# Finding a crystal with a target mean nearest-neighbour distance among crystals of space group Pm that contain germanium

We search 9 crystals of space group Pm that contain germanium for a mean nearest-neighbour distance of 2.38 Å, allowing 0.02 Å. The mean nearest-neighbour distance of each candidate is computed separately with SevenNet-l3i5 in SevenNet.

The table below lists the mean atomic mass of each candidate, which is already known:

| candidate | mean atomic mass (u) |
|---|---|
| Ni2Pd2SiGe3 | 72 |
| Ni3PtSiGe3 | 77 |
| ZrGe2SnO6 | 45 |
| ZrHf2GeO8 | 54 |
| Mg2Ge3Sn3O8 | 47 |
| HfSi3Ge2C2 | 54 |
| PdIr3Si3Ge | 105 |
| Co2Ni2SiGe3 | 60 |
| Si3GeSn2P8 | 46 |

For crystals of space group Pm that contain germanium, earlier results link a higher mean atomic mass to a larger mean nearest-neighbour distance in most cases. Candidates are picked with this in mind. We begin with Si3GeSn2P8, which gives 2.31 Å. The result falls short of the target. We move to a higher mean atomic mass and take ZrHf2GeO8 (54 u), which yields 1.98 Å. ZrHf2GeO8 did not follow the expected trend: its result lies further from the target. Other factors besides the mean atomic mass matter, and the search continues. Since the value is below the target, we turn to PdIr3Si3Ge, with a higher mean atomic mass of 105 u. It returns 2.44 Å. Too high. The next choice is Ni3PtSiGe3, whose mean atomic mass of 77 u is lower, and its result is 2.37 Å. The result is close enough to 2.38 Å, and this crystal completes the search.